We have 11 crystals that contain thallium and want one whose volume per atom is 11.4 Å³, give or take 0.3 Å³. The volume per atom is calculated with VASP 6.6.1 at the PBE+U level, one crystal at a time.

For every candidate we already know the mean atomic mass, as shown in the following table.

<table>
<tr><th>candidate</th><th>structure</th><th>mean atomic mass (u)</th></tr>
<tr><td>Na4VTlO4</td><td>Pmmn</td><td>41.1</td></tr>
<tr><td>Tl2Co2Si2O7</td><td>Ama2</td><td>53.4</td></tr>
<tr><td>Eu4TlIr</td><td>F-43m</td><td>167.4</td></tr>
<tr><td>CrTlOF3</td><td>P2_1</td><td>54.9</td></tr>
<tr><td>Tl2FeNiO4</td><td>C2/c</td><td>73.4</td></tr>
<tr><td>Sr2MnTl2O6</td><td>I4/mmm</td><td>66.8</td></tr>
<tr><td>Cr2Tl3SbO6</td><td>C2/m</td><td>77.9</td></tr>
<tr><td>CsVTlO3</td><td>Cmcm</td><td>72.7</td></tr>
<tr><td>Tl3FeF6</td><td>Fm-3m</td><td>78.3</td></tr>
<tr><td>TlNi2F6</td><td>P4_2/mnm</td><td>48.4</td></tr>
<tr><td>Cr3TlF10</td><td>Fm-3m</td><td>39.3</td></tr>
</table>

For crystals that contain thallium, earlier results suggest that the volume per atom is mostly larger where the mean atomic mass is higher. This is our guide in choosing the next candidate.

Our first calculation is for Cr2Tl3SbO6, and it gives 16.3 Å³.

That is too high, so we pick a crystal with a lower mean atomic mass: TlNi2F6, whose mean atomic mass is 48.4 u. It gives 13.8 Å³.

Since the value is too high, we look for a lower mean atomic mass. Cr3TlF10 has 39.3 u, and its result is 11.6 Å³.

This lies within the tolerance, so we have found our crystal after three runs.